A survey of crystals of four elements in search of a wanted Debye temperature

The task is to pick, from 12 crystals of four elements, a crystal with a Debye temperature of 608.9 K within 20.0 K. We calculate the Debye temperature with MACE-MPA-0+D3(BJ) in MACE 0.3.16, one candidate at a time.

The following table gives the known mean atomic mass for every candidate.

| candidate | mean atomic mass (u) |
|---|---|
| TiPtSe2S2 (P2/m) | 77.5 |
| ScInCu2O4 (P2/m) | 43.9 |
| Ga4SbAs2P (P3m1) | 72.7 |
| BaTaSbO6 (F-43m) | 59.6 |
| SiGe2SnO8 (Pm) | 35.0 |
| Ca3Ag3As2P (P-62m) | 69.4 |
| ScAlGa2N4 (P-42m) | 33.4 |
| Y2AlInN4 (R3m) | 47.0 |
| AlInCu2O4 (P-3m1) | 41.6 |
| Sr2ZrTiO6 (P4/m) | 41.0 |
| AlIn5P2N4 (Cm) | 59.9 |
| Cs2Sn2I3Br3 (Pmmm) | 112.4 |

Earlier results help here. Among crystals of four elements, those whose mean atomic mass is higher mostly have a Debye temperature that is lower, and this guides the choice. The first candidate is AlIn5P2N4, and its Debye temperature comes out as 315.9 K. The value lies below the target, so the next candidate should have a lower mean atomic mass. We choose ScAlGa2N4 (33.4 u) and obtain 594.3 K. This is the crystal that was sought, so the search ends here.